Among 9 crystals of space group Immm that contain fluorine, a crystal with a band gap of 4.7 eV, within 0.2 eV, is sought. Candidates are calculated one after the other with PBEsol in the unnamed code.

The mean nearest-neighbour distance of each candidate, as known from earlier calculations, is listed in the following table.

<table>
<tr><th>candidate</th><th>mean nearest-neighbour distance (Å)</th></tr>
<tr><td>MgZn3F8</td><td>2.010</td></tr>
<tr><td>KNaCr2F8</td><td>1.979</td></tr>
<tr><td>Sr2CaF6</td><td>2.399</td></tr>
<tr><td>Na3ClF2</td><td>2.354</td></tr>
<tr><td>NaLiCr2F8</td><td>1.929</td></tr>
<tr><td>Li3Au2F5</td><td>1.977</td></tr>
<tr><td>Na4AgBr2F3</td><td>2.453</td></tr>
<tr><td>Mg3ZnF8</td><td>1.998</td></tr>
<tr><td>NaLi2F3</td><td>2.020</td></tr>
</table>

Among crystals of space group Immm that contain fluorine, a larger mean nearest-neighbour distance has mostly been found together with a larger band gap in earlier results. The choice of the next candidate is guided by this. A first calculation was made for Li3Au2F5, giving 0.0 eV. Since the result was too low, Na3ClF2 was chosen next for its larger mean nearest-neighbour distance of 2.354 Å. A value of 4.7 eV was obtained. Since this crystal meets the target, it is taken as the result of the search, which required two runs.